Finding the thickness of a film with (110) faces at which CdS (zinc blende) reaches a target minimum direct gap

The aim here is to find the thickness of a film with (110) faces at which the minimum direct gap of CdS (zinc blende) equals 2.48 eV to within 0.02 eV. The calculations use HSE06@PBE as implemented in GPAW. Before these calculations, all structures were relaxed with PBE. Calculations are available only at 6.3, 8.4, 10.5 and 12.6 Å.

A first calculation at 12.6 Å yields 2.29 eV. A value that is too low at the extreme setting of the range leaves only one direction open. The search continued with 10.5 Å and obtained 2.37 eV. Moving further in the same direction, to 6.3 Å, gives 2.60 eV. The target lies between the results at 6.3 Å and 10.5 Å, so the next run is made at 8.4 Å, which lies between them. It gives 2.49 eV. The target of 2.48 eV is met at 8.4 Å, where the value is 2.49 eV. The search required four runs.